## Finding the share of Al replaced by In that gives AlP (zinc blende) a chosen lattice parameter a

Which share of Al replaced by In gives AlP (zinc blende) a lattice parameter a of 5.5084 Å, within 0.0200 Å? We find out by calculation with SevenNet-0 in SevenNet. Only the settings 0, 25, 50, 75 and 100 % are open to us.

The first run, at 100 %, gives 5.9572 Å. The search starts at the edge of the range of settings. That first value is already too high. So every remaining candidate lies on one side. Next comes 75 %. The result is 5.8411 Å. By a linear estimate, the target lies at about 3 %. The nearest setting available is 0 %, which yields 5.5038 Å. This falls within the tolerance. No further runs are needed.